For ZrTaC2 (R-3m), we look for the strain along [0001] under uniaxial stress that brings the density to 10.23 g/cm³, within 0.01 g/cm³. The runs are done with PET-OMat-S in UPET. Runs can only be done at -1.2, 0, +1.2 and +2.4 %. Nothing in between is available.

Starting at +1.2 %, the calculation returns 10.15 g/cm³.

We know that stretching a crystal usually lowers its density. With the value so far too low, the next setting to try is 0 %. It gives 10.21 g/cm³.

The last step went the right way but not far enough, so the next run is at -1.2 %. It gives 10.27 g/cm³.

The target lies between the results for -1.2 % and 0 %, two neighbouring settings, but neither result is within the tolerance. The closest is 0 %, with 10.21 g/cm³. A straight line between the two results reaches 10.23 g/cm³ at about -0.4 %.